In this example, runs with MACE-MPA-0 in MACE are made at different settings of strain along [110] under uniaxial stress until the mean nearest-neighbour distance of Sr2ZrFeO6 (Fm-3m) lies within 0.001 Å of 2.154 Å. Only the settings -1.6, -0.8, 0 and +1.6 % can be computed.

The first run, at 0 %, gives 2.150 Å.

Result so far: too low. Physical basis for the next step: stretching a crystal usually moves its atoms apart. Next setting: +1.6 %, giving 2.153 Å. The result lies within the tolerance of the target value, and the search stops after two runs.